Identifying a crystal among aluminium vacancies in crystals that contain aluminium with a required defect formation energy

Which of 13 aluminium vacancies in crystals that contain aluminium has a defect formation energy of 1.857 eV, within 0.300 eV? The defect formation energy is calculated for one candidate at a time with r2SCAN in VASP. Values of the maximum shift of a host atom, known from earlier calculations, are listed for all candidates below.

```
candidate    crystal structure                                      defect  max. shift of a host atom (Å)
Sc3Al3WO12                  R3                Al vacancy, cell of 37 atoms                          0.865
LuAl3O6                     R3  Al vacancy (site 1 of 3), cell of 39 atoms                          0.466
ZrAl3                   I4/mmm  Al vacancy (site 1 of 3), cell of 31 atoms                          0.048
TaNb2Al12Mo               Pmmm  Al vacancy (site 6 of 6), cell of 31 atoms                          0.133
Al3Pt2                   P-3m1  Al vacancy (6-fold site), cell of 29 atoms                          0.043
AlN                   wurtzite                Al vacancy, cell of 35 atoms                          0.189
GaAlN2                    P3m1  Al vacancy (site 1 of 2), cell of 31 atoms                          0.227
Sc3Al4GaN8                  Cm  Al vacancy (site 1 of 4), cell of 31 atoms                          1.016
Ti2NbAl9                  C2/m  Al vacancy (site 4 of 4), cell of 23 atoms                          0.048
ZrAl2                 P6_3/mmc  Al vacancy (site 2 of 2), cell of 35 atoms                          0.169
AlInSbP                   Pmm2                Al vacancy, cell of 31 atoms                          0.474
AlGaS3                      Cm  Al vacancy (4-fold site), cell of 29 atoms                          0.704
Al5B2P7                   Imm2  Al vacancy (site 1 of 3), cell of 27 atoms                          0.521
```

Earlier results for aluminium vacancies in crystals that contain aluminium show that those with a larger maximum shift of a host atom mostly also have a higher defect formation energy. This relation guides the choice of the next candidate. The first candidate is the Al vacancy in Sc3Al3WO12, with a defect formation energy of 10.281 eV. The value lies above the target. Moving to a smaller maximum shift of a host atom, the next choice is the Al vacancy in TaNb2Al12Mo (maximum shift of a host atom: 0.133 Å), with the result 2.260 eV. Since the value exceeds the target, the next candidate has a smaller maximum shift of a host atom. This is the Al vacancy in ZrAl3 (0.048 Å), which yields 2.047 eV. This is the crystal that was sought, and the search ends here.